This search covers 14 crystals that contain calcium. The target is a band gap of 1.10 eV, with a tolerance of 0.20 eV, and I calculate the candidates singly with HSE06 in VASP. All structures were relaxed beforehand with PBE, and I kept them fixed for the calculations reported here. For every candidate I already have the mean atomic mass, given in this table.

```
candidate               mean atomic mass (u)
Ba2SrCaTi4O12 (I4/mmm)                 39.29
CaNb2Sn3O9 (P-3m1)                     48.40
CaTi2PbSO5 (Amm2)                      45.51
Ca2ZrTiO6 (Pmm2)                       31.52
CaSc2SnO6 (R-3)                        34.47
SrCaTeS (R3m)                          71.84
CaLa4HgSe8 (I-4)                      102.01
CaMg2N2 (P-3m1)                        23.34
BaCaZrTiO6 (F-43m)                     41.25
CaCO3 (R3m)                            20.02
CaCdPCl (Pmm2)                         54.73
CaTiO3 (P4mm)                          27.19
Ca2NF (P-3m1)                          28.29
CaSc2SnO6 (R3)                         34.47
```

To choose the next candidate, I relied on earlier results for crystals that contain calcium: in these, a higher mean atomic mass mostly comes with a smaller band gap.

Starting with CaMg2N2, I get 3.08 eV for the band gap.

The value is above the target. I therefore chose CaNb2Sn3O9, with its higher mean atomic mass of 48.40 u, and got 3.04 eV.

Above target, so the next candidate is SrCaTeS, with a higher mean atomic mass of 71.84 u. It gives 2.37 eV.

Since the result is too high, I moved to CaLa4HgSe8, whose mean atomic mass is higher at 102.01 u. The result is 1.18 eV.

This crystal is the one that matches the target of 1.10 eV, so the search is complete.